For CaCuSnO4 (I4mm), the lattice parameter a depends on the pressure. The search seeks a lattice parameter a of 3.7477 Å, within 0.0020 Å. The calculations use GPAW with PBEsol. Calculations are available only at 0, 1.5, 3 and 6 GPa.

At 0 GPa, the first result is 3.7656 Å. The last result was too high. In general, pressure usually shortens the lattice parameters. This led to 1.5 GPa as the next setting, with a result of 3.7565 Å. A linear estimate from the last two runs puts the target near 3.0 GPa. The closest setting is 3 GPa, which gives 3.7475 Å. This is within the tolerance, and the search ended.